Finding the share of Cd replaced by Hg that gives ZnCd3Se2S2 (Pmm2) a chosen lattice parameter b

Suppose we want the lattice parameter b of ZnCd3Se2S2 (Pmm2) to be 8.2710 Å, within 0.0020 Å. At which share of Cd replaced by Hg does this happen? We find out through calculations with Stillinger-Weber, run in LAMMPS. Only 0, 33.3, 66.7, 83.3 and 100 % are available as settings for the runs, and any answer must be chosen from among them.

The first run is made at 100 % and gives a value of 8.2982 Å. Since the first run sat at the edge of the available settings and its value was too high, all remaining candidates lie on one side. Of these, 83.3 % comes next, and it gives 8.2876 Å. A straight line through the last two runs reaches the target at about 57 %. The nearest setting available is 66.7 %, and it gives 8.2783 Å. The value moved toward the target without reaching it, so we take a further step to 33.3 %. The result is 8.2708 Å. This is close enough to 8.2710 Å to count as a match, so no further runs are needed. In total we made four runs. For a more precise answer, interpolation between the runs puts exactly 8.2710 Å at about 34.2 %.